**Searching crystals with the cubic perovskite structure that contain fluorine for a target mean nearest-neighbour distance**

The aim was to find, among 8 crystals with the cubic perovskite structure that contain fluorine, a crystal whose mean nearest-neighbour distance equals 2.2282 Å to within 0.0090 Å. Each candidate was calculated in turn using PBE in VASP.

The following table gives the known mean atomic mass of each candidate.

| candidate | mean atomic mass (u) |
|---|---|
| RbCdF3 | 51 |
| CsCdF3 | 60 |
| RbZnF3 | 42 |
| CsCaF3 | 46 |
| KCdF3 | 42 |
| KZnF3 | 32 |
| RbNbF3 | 47 |
| RbNiF3 | 40 |

Among crystals with the cubic perovskite structure that contain fluorine, earlier results show that a higher mean atomic mass generally goes with a larger mean nearest-neighbour distance. This trend guided the choice of candidates.

The search started with RbZnF3, yielding 2.2694 Å.

Since the value was too high, RbNiF3 was calculated next, its mean atomic mass of 40 u being lower. The result was 2.2319 Å.

This crystal thus satisfies the target of 2.2282 Å and concludes the search.